Finding the pressure that gives WSi2 (I4/mmm) a chosen product of resistivity and mean free path

At what pressure does the product of resistivity and mean free path of WSi2 (I4/mmm) come to 50.08 ×10⁻¹⁶ Ω m², within 0.09 ×10⁻¹⁶ Ω m²? I answered this with r2SCAN calculations in the unnamed plane-wave code. For this part of the report, the only settings that could be modelled were 0, 2, 4 and 6 GPa.

Starting at 6 GPa gives a value of 49.57 ×10⁻¹⁶ Ω m². The first run used the setting at one end of the available range, and the value it gave was too low. This meant that only the settings on one side of it were left to try, so the next run used 2 GPa, which gave 50.74 ×10⁻¹⁶ Ω m². The last two runs, joined by a straight line, point to about 4.3 GPa. At 4 GPa, the closest setting to that, the value is 50.12 ×10⁻¹⁶ Ω m². This is within the tolerance, so the search ended here.